The aim is to find which of 8 crystals of space group Immm has a band gap of 3.289 eV, to within 0.100 eV. The band gap is calculated for one candidate at a time with LAK in VASP.

The candidates and their mean nearest-neighbour distance, as obtained in earlier calculations, are tabulated below.

\begin{tabular}{lr}
\hline
candidate & mean nearest-neighbour distance (Å) \\
\hline
Zr2Ti2NbN5 & 2.206 \\
ScAl2N3 & 2.046 \\
YSc4N5 & 2.270 \\
HfSi2GeO8 & 1.829 \\
ScGa2N3 & 2.123 \\
ScIn2N3 & 2.301 \\
Hf3SiO8 & 1.916 \\
HfSiGe2O8 & 1.853 \\
\hline
\end{tabular}

Among crystals of space group Immm, a larger mean nearest-neighbour distance has mostly gone with a smaller band gap in earlier results. This trend is used to choose which candidate to try.

Starting with YSc4N5 gives a band gap of 0.620 eV.

Since the result is below the target, HfSiGe2O8 is chosen next for its smaller mean nearest-neighbour distance of 1.853 Å. Its result is 3.386 eV.

With this the search is complete after two runs: this is the crystal required.